## Matching a target lattice parameter a within crystals with the rock-salt structure

Question: which of 8 crystals with the rock-salt structure reaches a lattice parameter a of 5.07 Å, within 0.05 Å? I compute candidates one by one using PBE in VASP. Known values of the mean atomic mass for the candidates:

```json
[
  {"candidate": "NaPr", "mean atomic mass (u)": 82.0},
  {"candidate": "NaF", "mean atomic mass (u)": 21.0},
  {"candidate": "SmF", "mean atomic mass (u)": 84.7},
  {"candidate": "AlCu", "mean atomic mass (u)": 45.3},
  {"candidate": "VBe", "mean atomic mass (u)": 30.0},
  {"candidate": "TaAl", "mean atomic mass (u)": 104.0},
  {"candidate": "AgBr", "mean atomic mass (u)": 93.9},
  {"candidate": "WTe", "mean atomic mass (u)": 155.7}
]
```

Earlier results for crystals with the rock-salt structure show that those with a higher mean atomic mass mostly have a larger lattice parameter a. I use this to guide the choice. First, VBe: 4.54 Å. Too low. I pick NaPr, with a higher mean atomic mass of 82.0 u, and get 6.66 Å. A linear estimate places the target at about 43.0 u in mean atomic mass. Among the remaining crystals, AlCu (45.3 u) is nearest. Its result is 5.06 Å. That puts it within the tolerance of the target, so this is the crystal sought, found after three runs.